Finding the pressure at which HfTi2Pb3O9 (Cmmm) reaches a set mean nearest-neighbour distance

Using PBEsol in the unnamed plane-wave code, runs at several settings of pressure are made until the mean nearest-neighbour distance of HfTi2Pb3O9 (Cmmm) lies within 0.001 Å of 2.074 Å. Only the following settings are available: 0, 3, 6 and 12 GPa.

At 3 GPa, the first run gives 2.081 Å.

The value so far is too high. Since pressure usually brings the atoms closer together, the next setting is 12 GPa, which gives 2.061 Å.

The straight line through the last two points meets the target near 6.2 GPa. Next, then, is 6 GPa, with 2.074 Å.

Since this lies within the tolerance of the target value, no further runs are needed.